## Crystals that contain molybdenum: selection of a crystal with a given minimum direct gap

The aim is to identify which of 11 crystals that contain molybdenum has a minimum direct gap of 4.154 eV, within 0.050 eV. The minimum direct gap is calculated for one candidate at a time with HSE06 in VASP 6.6.1. These calculations start from structures relaxed with a different method, r2SCAN+rVV10.

The candidates and their previously known mean atomic masses are as follows.

```
candidate   structure  mean atomic mass (u)
WMoTeSe3        P-3m1                 107.4
MoSn2Se3S3         Cm                  74.1
WMo3Se8          Imm2                  92.0
MoBr6           Im-3m                  82.2
Mo2TeSe3         P3m1                  92.7
MoS2         P6_3/mmc                  53.4
MoTe2             R3m                 117.0
MoO3             Pnma                  36.0
Mo2TeS3          P3m1                  69.3
MoSe2        P6_3/mmc                  84.6
MoCl6           Im-3m                  44.1
```

Among crystals that contain molybdenum, a higher mean atomic mass has mostly been found together with a smaller minimum direct gap in earlier results, and the search is guided accordingly. Starting with MoTe2, a value of 1.547 eV was obtained. As the last result is too low, MoCl6, with a lower mean atomic mass (44.1 u), was calculated next and gave 2.430 eV. Being below the target, the result points to a lower mean atomic mass. For MoO3 (mean atomic mass 36.0 u), the calculation gave 4.173 eV. The result lies within the tolerance, and the crystal is taken as the one that was looked for.